We want to find the biaxial strain in the (001) plane at which Zr3HfO8 (Amm2) attains a minimum direct gap of 3.58 eV, to within 0.04 eV. This is done with a series of calculations using PBEsol in Quantum ESPRESSO. For this question we are restricted to runs at -3, -1.5, 0, +1.5 and +3 %.

The search opens with a run at -3 %, and the result is 4.40 eV. With the first setting at the end of the range giving a value that is too high, there is only one direction left in which to look. The search therefore continues with 0 %, which yields 4.21 eV. The last step went the right way but not far enough, so the next run is at +1.5 %, further on. It gives 3.89 eV. The linear estimate based on the two most recent runs is about +3.0 %. Since +3 % is the nearest setting available, we calculate there and find 3.57 eV. With this result inside the tolerance, the search stops, having taken four runs in total.